Adjusting biaxial strain in the (0001) plane to reach a target density in ZrO (P-62m)

The question is at which biaxial strain in the (0001) plane the density of ZrO (P-62m) reaches 7.00 g/cm³, within 0.01 g/cm³. We answer it with PBEsol calculations in GPAW. For this question, the choice is limited to 0, +0.5, +1 and +1.5 %, since those are the only settings at which runs are possible.

Starting at 0 %, we obtain 7.12 g/cm³. At this point the result is too high. It is known that stretching a crystal usually lowers its density. Following that, the next run uses +1 %, and the value there is 7.04 g/cm³. The last two runs suggest, by a straight line, a setting of about +1.50 %. At +1.5 %, the closest available, the result is 7.00 g/cm³. This is acceptably close to the target of 7.00 g/cm³, so the search is complete.

The following table gives each run in turn, in the same order as they were made.

| strain (%) | density (g/cm³) |
|---|---|
| 0 | 7.12 |
| 1 | 7.04 |
| 1.5 | 7.00 |